PBEsol calculations in VASP 6.6.1, one candidate at a time, seek an elastic constant C11 of 102 GPa (within 4 GPa) among 9 crystals that contain magnesium. Earlier calculations provide the formation energy of every candidate, listed below.

| candidate | structure | formation energy (eV/atom) |
|---|---|---|
| MgZn2TeS2 | P3m1 | −0.821 |
| MgHgO2 | P3m1 | −1.424 |
| LaMgNO | P4/mmm | −1.826 |
| MgHgS2 | R3m | −0.787 |
| MgTiNi2Bi2 | R3m | −0.307 |
| MgHgS2 | P3m1 | −0.786 |
| Mg2GeSnO6 | R3 | −2.196 |
| MgHgSe2 | P3m1 | −0.694 |
| Mg5HgO6 | P-6m2 | −2.243 |

Among crystals that contain magnesium, those with a higher formation energy have mostly had a lower elastic constant C11 in earlier results, and the choice of candidates follows this.

The first candidate is MgHgS2 (R3m), with an elastic constant C11 of 89 GPa. This is too low, so a crystal with a lower formation energy comes next: MgZn2TeS2, with −0.821 eV/atom. It gives 99 GPa. The value falls inside the tolerance, so the search stops with this crystal.